This section describes a search for the biaxial strain in the (001) plane that brings the in-plane stress of Al2Mo (P4/mmm) to −1.267 GPa, within 0.300 GPa. All runs use PBE in GPAW. The set of admissible settings is restricted to -1.5, -0.75, +0.75 and +1.5 %.

The first run, at −1.5 %, gives −2.895 GPa. The present value is too low. As more stretching needs more tensile stress, the appropriate next setting is +0.75 %. The calculation at this setting gives 1.427 GPa. A straight line through the last two runs reaches the target at about −0.65 %. The nearest available setting is −0.75 %, which gives −1.459 GPa. This is sufficiently close to −1.267 GPa, and the search concludes at this point.